At which pressure does the lattice parameter b of GaCuO2 (Cmc2_1) reach 5.7805 Å, within 0.0020 Å? Calculations with LDA in SIESTA 5.4.2 answer this. The choice is limited to 0, 2.5, 5, 7.5 and 10 GPa, since runs are possible only there.

The search starts at 0 GPa, which gives 5.7658 Å. Too low at the end of the range: the first run leaves only one side to search. Running 2.5 GPa next gives 5.7753 Å.

Through the last two results, a straight line meets the target at about 3.9 GPa, so the next run is at 5 GPa. It gives 5.7844 Å. The target of 5.7805 Å falls between the results for the adjacent settings 2.5 GPa and 5 GPa, and neither is within the tolerance. Interpolation gives about 3.9 GPa. Of the settings available, 5 GPa is closest, with 5.7844 Å.